For AlAg (WC type), which biaxial strain in the (0001) plane brings the density to 6.739 g/cm³, give or take 0.010 g/cm³? We find out by running PBEsol in VASP 6.6.1. Keep in mind that the runs are limited to 0, +0.8, +1.6 and +2.4 %.

Our first calculation is at 0 %, and it gives 6.916 g/cm³. We are too high at the moment. Recall that stretching a crystal usually lowers its density. Following that, we try +1.6 % next, which gives 6.776 g/cm³. Closer, but short of the target, so the next run is at +2.4 %, a bit further. Result: 6.710 g/cm³. The results for the neighbouring settings +1.6 % and +2.4 % bracket 6.739 g/cm³, but both fall outside the tolerance. The nearest is +2.4 %, at 6.710 g/cm³. If we interpolate in a straight line, the target sits at about +2.05 %.